For BaNa4N2 (I4_1/amd), we vary the pressure until the density matches 3.25 g/cm³ to within 0.02 g/cm³, calculated with PET-OMat-S+D3(BJ) in UPET. Calculations are available only at 0, 2, 4 and 6 GPa.

A first calculation at 0 GPa returns 2.85 g/cm³. The value obtained so far is too low. It is known that pressure raises the density, so the search moves to 2 GPa and obtains 3.00 g/cm³. Drawing a straight line through the last two results points to about 5.3 GPa. The run at 6 GPa, closest to this, gives 3.25 g/cm³. This value falls inside the tolerance, which concludes the search.